A prescribed density for AlIn5N6 (Cm) and the pressure required to reach it

The following question is considered: at which pressure is a density of 6.63 g/cm³ obtained for AlIn5N6 (Cm), within 0.02 g/cm³? It is answered by calculations with PBEsol in VASP 6.6.1. The settings open to calculation are restricted to 0, 2.5, 5, 7.5 and 10 GPa.

The starting point is 0 GPa, for which 6.51 g/cm³ is found. Because the current result is too low and pressure raises the density, the search proceeds to 5 GPa. The value found there is 6.72 g/cm³. A straight line through the last two runs reaches the target at about 2.9 GPa. The nearest available setting is 2.5 GPa, which gives 6.62 g/cm³. With this result the target of 6.63 g/cm³ is reached within the tolerance, and the search is ended.

The complete set of runs discussed above is given in the table that follows, arranged in the order of execution.

| pressure (GPa) | density (g/cm³) |
|---|---|
| 0 | 6.51 |
| 5 | 6.72 |
| 2.5 | 6.62 |